Target: a density of 5.00 g/cm³ for Fe4O5 (Cmcm), to within 0.02 g/cm³, by varying the biaxial strain in the (100) plane. Calculations were done with SevenNet-l3i5 in SevenNet. Only 0, +1.5, +3 and +4.5 % can be used as settings for the runs.

We started at 0 %, which gives 5.36 g/cm³. The value so far is too high. Since stretching a crystal usually lowers its density, the next run uses +1.5 %, which gives 5.22 g/cm³. From the last two runs, a linear estimate gives roughly +3.9 %. The run at +4.5 %, the closest available, yields 5.01 g/cm³. This is close enough to 5.00 g/cm³, and the search ends after three runs.